CoSi2 (fluorite): finding the shear strain between [110] and [001] that gives the wanted minimum optical phonon frequency

The minimum optical phonon frequency of CoSi2 (fluorite) should come to 325 cm⁻¹ (tolerance 1 cm⁻¹). The shear strain between [110] and [001] is varied, and each setting is calculated with HSE03 in the unnamed code. We can set up runs at 0, +2.25, +4.5 and +6.75 % and at no other setting.

The first setting tried is 0 %, which gives 339 cm⁻¹.

First run used the outermost setting, and the value was too high. That leaves settings on one side only. Next: +4.5 %, which gives 325 cm⁻¹.

Close enough to 325 cm⁻¹. Stopped after two runs.